This section determines the biaxial strain in the (001) plane that gives AgSbS2 (Pmmm) a Fermi velocity of 5.192 ×10⁵ m/s, within 0.020 ×10⁵ m/s, from PBEsol calculations in VASP. The available settings are limited to 0, +0.8, +1.6 and +2.4 %.

The search begins at 0 %, which gives 5.486 ×10⁵ m/s. The result at the extreme setting exceeds the target, which leaves settings on a single side. Of these, +0.8 % is the next to run, and it returns 5.365 ×10⁵ m/s. A linear estimate from the last two runs places the target near +1.94 %. We run the closest available setting, +1.6 %, and obtain 5.245 ×10⁵ m/s. The last step went the right way but not far enough, so we continue to +2.4 %. This gives 5.128 ×10⁵ m/s. No setting meets the tolerance. The target of 5.192 ×10⁵ m/s lies between the results for +1.6 % and +2.4 %, which are neighbouring settings, but neither result falls within the tolerance. The closer of the two is +1.6 %, with 5.245 ×10⁵ m/s. A linear interpolation between the two results reaches the target at about +1.96 %.